Among 14 crystals of space group P-6m2, we look for one with a density within 0.3 g/cm³ of 10.2 g/cm³. Calculations with SevenNet-l3i5 in SevenNet are run for one candidate at a time. We already know the mean atomic mass of each candidate. The values are these:

```
candidate	mean atomic mass (u)
TaWMo2C4	75.6
NbWC2	75.2
AlNi4Si	48.3
Ni4PtGe	83.7
Y6ZnAg	88.3
InFe2Sb	87.1
RbTiPBr2	64.8
MgNi4Si	47.9
TaWC2	97.2
Al2Co3Rh3	67.4
CuBC	28.8
VWC2	64.7
Sc2CuGeN4	35.3
Ti2S2O	35.2
```

The choice is guided by earlier results for crystals of space group P-6m2, in which a higher mean atomic mass mostly comes with a higher density.

1. First, Al2Co3Rh3 is calculated. The result is 8.7 g/cm³.
2. This is too low, so the next candidate should have a higher mean atomic mass: TaWMo2C4, with 75.6 u. It gives 10.1 g/cm³.

Its value matches the target of 10.2 g/cm³ within the tolerance, and the search stops after two runs.